Picking a crystal by its band gap from films with (100) faces that contain oxygen

In this exercise I search 13 films with (100) faces that contain oxygen for a band gap of 1.3 eV, within 0.1 eV, calculating one candidate at a time with PBE in CP2K.

Earlier calculations give the mean nearest-neighbour distance for each candidate, as listed here.

```
candidate         crystal structure                    film  mean nearest-neighbour distance (Å)
ZrSiO4(100)                   I-4m2                   3.7 Å                                1.775
HfSiO(100)                   P4/nmm                   6.5 Å                                2.215
ZrHfO4(100)                    Cmmm                   3.4 Å                                2.050
CaTa2O6(100)               P4_2/mnm                   7.4 Å                                1.937
Ta3W3S2O10(100)                   –  10 Å, S at the surface                                2.045
Si2Ge2PN3O2(100)                  –  10 Å, P at the surface                                1.744
TaWO4(100)                     Cmmm                  10.5 Å                                1.969
NbNO(100)                    I4_1md                   5.9 Å                                1.945
RuWO4(100)                        –  10 Å, O at the surface                                1.918
GeO2(100)                    rutile                  11.1 Å                                1.883
Nb3W3S2O10(100)                   –  11 Å, S at the surface                                2.033
Zr3Hf2O10(100)                    –  9 Å, Hf at the surface                                2.049
ScTaO4(100)                    Cmmm                   6.7 Å                                1.889
```

Among films with (100) faces that contain oxygen, earlier results show that a larger mean nearest-neighbour distance mostly comes with a smaller band gap. So I use the mean nearest-neighbour distance to decide which candidate to try. The first candidate is HfSiO(100), and its band gap comes out as 0.0 eV. I need a higher value, so I go to a crystal with a smaller mean nearest-neighbour distance. For ZrHfO4(100), with 2.050 Å, I get 0.0 eV. Since the value is too low, I move to CaTa2O6(100), whose mean nearest-neighbour distance is smaller at 1.937 Å. The result is 3.3 eV. I draw a straight line through the last two points and read off a mean nearest-neighbour distance of about 2.005 Å. Among those left, Nb3W3S2O10(100) (2.033 Å) is nearest, and I get 0.0 eV. From a linear estimate through the last two results, I expect the target near a mean nearest-neighbour distance of 1.995 Å. The closest remaining candidate is TaWO4(100), at 1.969 Å. It yields 0.0 eV. This is too low, so I take a crystal with a smaller mean nearest-neighbour distance next: NbNO(100), whose mean nearest-neighbour distance is 1.945 Å. It gives 1.2 eV. With this result I have found the crystal I was looking for.